The question is at what biaxial strain in the (0001) plane the strain normal to the plane of SrBiAsO6 (P312) equals 1.2 %, give or take 0.2 %. Each run is a PET-OMAD-S calculation in UPET. The available settings are -2.4, -1.2, +1.2 and +2.4 %, and no others.

At +2.4 %, the result is -2.3 %. We are too low at the moment. Since a crystal that is stretched in a plane usually gets thinner across it, +1.2 % is the sensible next step. It comes out at -1.2 %. Going by a straight line through the last two results, the target should be near -1.4 %. At -1.2 %, the nearest setting, we get 1.2 %. That is within the tolerance, so the search stops here.

For reference, the full set of runs in the order they were done:

| strain (%) | normal strain (%) |
|---|---|
| 2.4 | -2.3 |
| 1.2 | -1.2 |
| -1.2 | 1.2 |